# Which of the crystals of four elements has the wanted mean nearest-neighbour distance

The task is to find, among 16 crystals of four elements, one whose mean nearest-neighbour distance is 2.26 Å to within 0.02 Å. Each candidate is calculated separately with r2SCAN in GPAW. Below, each candidate is listed with its mean atomic mass, which is known beforehand.

```
candidate    structure  mean atomic mass (u)
TaWSi3Ge            Cm                    87
BaSn2AsP          P4mm                    96
Cd4P6ICl            C2                    66
Ta2Ru3MoSi3       Amm2                    94
ZrHf2TiO8         Pmmm                    52
TiPtSiGe        Pmn2_1                    86
TiTaNbAl5       P4/mmm                    57
TaWMoP3             Cm                    92
MgAg2GeSe4       I-42m                    79
AlNiAgPt          Pmmm                    97
Na3BSeS2          C2/c                    32
NbGeSnC           Pmm2                    74
Ga2TeSeS            Cc                    76
Mg3ZnSe2S2        P3m1                    45
Zr2Ru3MoSi3       Amm2                    74
CdCu2GeTe4       I-42m                   103
```

Among crystals of four elements, a higher mean atomic mass mostly goes with a larger mean nearest-neighbour distance, according to earlier results. We use this to choose the next candidate.

First, Mg3ZnSe2S2 is calculated. The result is 2.46 Å.

The result is above the target. We therefore turn to a crystal with a lower mean atomic mass, namely Na3BSeS2 (32 u), and obtain 2.27 Å.

No further crystals need to be checked, since this one is within the tolerance of the target.